## Setting the share of P replaced by As for a given lattice parameter a of AlInP2 (P-4m2)

For AlInP2 (P-4m2), the share of P replaced by As is to be found at which the lattice parameter a comes to 4.085 Å, with a tolerance of 0.007 Å. The runs are done with PBEsol in VASP. Runs may be carried out at 0, 25, 50, 75 and 100 %, and at no other settings.

The first run is made at 0 %, and 4.007 Å is obtained.

Too low a value was returned by the first run, made at an extreme setting. This left settings on a single side, of which 50 % was taken next. It gave 4.080 Å. The result lies close enough to the target, and no further runs are needed. In total, two runs were made.